Among 13 crystals that contain nitrogen, we look for one whose band gap comes to 0.467 eV, allowing 0.100 eV either way. We calculate the band gap with MS2 in GPAW, one crystal at a time. The crystal structures used here were relaxed beforehand with a different method, PBE.

The table below lists the mean atomic mass of each candidate, which is already known:

| candidate | structure | mean atomic mass (u) |
|---|---|---|
| Al2GaInN4 | Pm | 36.8 |
| B6As2PN3 | P31m | 24.0 |
| HfN | rock salt | 96.2 |
| B2PN | R3m | 16.7 |
| InAlN2 | R3m | 42.5 |
| Al2GaBN4 | Pm | 23.8 |
| Al2BP2N | P3m1 | 23.5 |
| ScInN2 | P4/mmm | 46.9 |
| Al2GaB3P3N3 | P31m | 24.3 |
| Al2InP2N | P3m1 | 40.8 |
| AlGa2BN4 | Cm | 29.2 |
| GaIn2B3P3N3 | P31m | 38.9 |
| InN | wurtzite | 64.4 |

When we choose among the candidates, a pattern from earlier results helps. In crystals that contain nitrogen, those with a higher mean atomic mass mostly have a smaller band gap. First we take InN, for which the band gap is 0.000 eV. Too low. So the next pick has a lower mean atomic mass. ScInN2, with 46.9 u, gives 0.446 eV. This matches the target of 0.467 eV, so this crystal is the one we were looking for. The search took two runs.